**A target density among crystals that contain silver**

Which of 12 crystals that contain silver has a density of 3.09 g/cm³, within 0.30 g/cm³? To find out, we run PBEsol calculations in VASP 6.6.1, one candidate per run.

The table gives the mean atomic mass for all the candidates, known beforehand.

```
candidate	structure	mean atomic mass (u)
K3Cr2AgO8	P-3m1	32.7
InNi3AgBi	P3m1	101.3
CsRbAgSbCl6	F-43m	66.1
AlAg2BSe4	I-4	71.2
AgAuSn2	Pmma	135.6
InAg5SbO6	P312	67.1
CuAgB2H8	P3m1	16.8
AgSn8Sb	C222	117.9
Ni2Ag7Sn3	P3m1	102.4
Ti3Ag5	P4/mmm	85.4
AgS4I	I4_1/a	60.5
NbAg3Se4	P-43m	91.6
```

Here is what guides the choice: among crystals that contain silver, a higher mean atomic mass mostly goes with a higher density, going by earlier results.

Our first calculation is for NbAg3Se4, which comes to 5.41 g/cm³. That is too high, so a crystal with a lower mean atomic mass comes next: CsRbAgSbCl6, with a mean atomic mass of 66.1 u. It gives 3.75 g/cm³. Taking a straight line through the last two results, the target lands at a mean atomic mass near 56.0 u, so we try AgS4I, at 60.5 u, and get 3.81 g/cm³. That didn't go as expected. With AgS4I we landed further from the target, so clearly the mean atomic mass isn't all that matters. To bring the value down, I turned to a crystal with a lower mean atomic mass. That was K3Cr2AgO8, at 32.7 u, which gave 3.48 g/cm³. The result exceeds the target, and the search turns to a lower mean atomic mass. The choice is CuAgB2H8, at 16.8 u, which yields 3.12 g/cm³. That matches 3.09 g/cm³, so the search ends here after five runs.